# Si4Ge3Sn3 (Imm2): biaxial strain in the (100) plane required for a given density

For Si4Ge3Sn3 (Imm2), the biaxial strain in the (100) plane giving a density of 4.46 g/cm³, to within 0.01 g/cm³, was sought through a series of calculations with GFN1-xTB in tblite 0.8.0. At no setting other than 0, +1.2, +2.4 and +3.6 % was a run possible.

Starting at +1.2 %, the calculation returned 4.40 g/cm³. The result up to this point was too low. Because stretching a crystal usually lowers its density, the setting was changed to 0 %. This gave 4.46 g/cm³. The target of 4.46 g/cm³ was thereby met within the tolerance, and the search ended after two runs.